## SiC (rock salt): adjusting share of Si replaced by Al to reach a chosen lattice parameter a

We determine the share of Si replaced by Al for which the lattice parameter a of SiC (rock salt) equals 4.075 Å within 0.001 Å, and we do so by running PBE calculations in Quantum ESPRESSO. Only the settings 0, 3.7, 6.25 and 12.5 % are open to us for calculations.

At 3.7 %, our first run yields 4.062 Å. The value lies below the target. Since a single run does not tell us the direction, we try 0 % next and obtain 4.057 Å. A straight line through the last two runs reaches the target at about 13.3 %. The nearest available setting is 12.5 %, which gives 4.075 Å. The result falls within the tolerance, so no further run is needed.